We ask at which biaxial strain in the (0001) plane the minimum direct gap of InAlSb2 (R3m) reaches 0.48 eV, within 0.01 eV, and answer with SCAN calculations in VASP 6.6.1. The answer has to come from a fixed set of settings, because runs are possible only at -0.75, 0, +0.75 and +1.5 %.

Our first setting is 0 %. It gives 0.58 eV.

The value lies above the target. A single run gives no direction, so we add a second run at +1.5 %, which gives 0.48 eV.

With this value inside the tolerance, the search is complete after two runs.